Tuning LaAlO3 (cubic perovskite) to a chosen minimum direct gap by varying the strain along [001] under uniaxial stress

We want to find the strain along [001] under uniaxial stress that brings the minimum direct gap of LaAlO3 (cubic perovskite) to 5.148 eV, give or take 0.020 eV, using HSE06@PBE in GPAW. The crystal structures were relaxed beforehand with PBEsol. Runs can be done at -3, -2, -1 and 0 %, but not at any setting in between or beyond.

At 0 %, the first result is 5.350 eV.

The value from the first run, taken at one end of the settings, is too high. Settings on one side are all that is left to try. Next comes −1 %, giving 5.248 eV.

From a straight line through the two latest results, the target should be reached at about −2.0 %. Running at −2 %, the nearest option, gives 5.143 eV.

That falls close enough to 5.148 eV, and the search is done.